Which biaxial strain in the (0001) plane gives In2O3 (R-3c) the wanted volume per atom

At which biaxial strain in the (0001) plane does the volume per atom of In2O3 (R-3c) come to 12.60 Å³, within 0.02 Å³? This was answered with PBEsol calculations in GPAW. Runs were possible only at -2, -1, 0, +1 and +2 %.

At +2 %, the first run gave 12.95 Å³. The last value came out too high. As stretching a crystal usually gives it more volume, the appropriate side was clear, and 0 % produced 12.71 Å³.

A straight line through the two latest runs gave about −0.9 % for the target, so the next run was at −1 %, the closest available. It gave 12.60 Å³. The tolerance was met at this point, and the search for 12.60 Å³ was complete.